**Finding the biaxial strain in the (0001) plane that gives GaIn3Se3S (P3m1) a chosen in-plane stress**

At what biaxial strain in the (0001) plane does the in-plane stress of GaIn3Se3S (P3m1) reach 0.59 GPa, to within 0.10 GPa? We answer this with calculations using PBE+D3(BJ) in VASP. The choice is restricted to -1.5, -0.75, +0.75 and +1.5 %, since these are the only settings at which a run can be made.

Our first calculation is made at +1.5 %. It gives 1.22 GPa. So far the value is too high. Physics gives a clear hint here: more stretching needs more tensile stress. Following that hint, we move to +0.75 % and obtain 0.64 GPa. This meets the tolerance, and no further runs are needed.